At which pressure does LiCoO2 (R-3m) attain an elastic constant C11 of 441.3 GPa within 5.0 GPa? I address this question with PBEsol in Quantum ESPRESSO 7.5. The settings available to me were 0, 5, 10 and 15 GPa, and I have no results in between.

At 0 GPa, the first calculation yields 368.7 GPa. I began at an extreme of the setting range and obtained a value below the target. That left settings on one side only, and I continued with 10 GPa, which yielded 425.2 GPa. Drawing a straight line through the two most recent results, I place the target at about 12.8 GPa. The calculation at 15 GPa, the closest setting available, yields 452.3 GPa. I end this search without a suitable setting. The target of 441.3 GPa falls between the results of the neighbouring settings 10 GPa and 15 GPa, and both lie outside the tolerance. The better of them is 15 GPa, giving 452.3 GPa. A straight-line estimate between them puts the target near 13.0 GPa.

The following table collects these runs in the order I made them.

```
pressure (GPa)  C11 (GPa)
0                   368.7
10                  425.2
15                  452.3
```